**Searching films with (001) faces for a target ionisation energy**

The aim is to find, among 10 films with (001) faces, one with an ionisation energy of 5.787 eV to within 0.200 eV. I compute the ionisation energy for one candidate at a time using HSE06@PBE in GPAW. The structures used here had been relaxed beforehand with r2SCAN, a different method. For each candidate, earlier calculations provide the band gap, which I list below.

```
candidate,crystal structure,film,band gap (eV)
RbF(001),rock salt,8.6 Å,6.791
PbF2(001),Pnma,3.8 Å,5.752
PbS(001),rock salt,14.8 Å,1.227
HfO2(001),Pbca,5.0 Å,5.003
BaO2(001),I4/mmm,13.7 Å,3.994
MgSe(001),rock salt,13.6 Å,2.713
NaMgF3(001),Pnma,10.7 Å,8.155
KHgSe(001),C2/m,7.2 Å,1.504
LiBr(001),rock salt,16.5 Å,5.989
SiGe2(001),C2/c,"9.7 Å, H-capped",1.586
```

Earlier results for films with (001) faces show that those with a larger band gap mostly have a higher ionisation energy. I use this trend to guide the choice of the next candidate.

1. I begin with HfO2(001) and find an ionisation energy of 8.492 eV.
2. The value lies above the target, so I select SiGe2(001), with a smaller band gap of 1.586 eV. I find 4.873 eV.
3. The last two results, joined by a straight line, place the target at a band gap of roughly 2.449 eV. I take MgSe(001), whose band gap of 2.713 eV is closest, and obtain 5.848 eV.

The value agrees with 5.787 eV within the tolerance, so this crystal is the answer to the search.